The goal is the pressure at which Zn4AgPd3 (R-3m) has a density of 9.906 g/cm³, to within 0.020 g/cm³. Each run uses PBEsol in VASP. The choice of setting is limited to 0, 2, 4 and 6 GPa.

Start at 6 GPa. This gives 10.307 g/cm³.
So far the result is too high. We know that pressure raises the density. That points to 4 GPa, which gives 10.184 g/cm³.
Assuming a straight line through the last two runs, the target falls at about −0.5 GPa. The nearest setting, 0 GPa, gives 9.917 g/cm³.
This is within the tolerance. The search ends.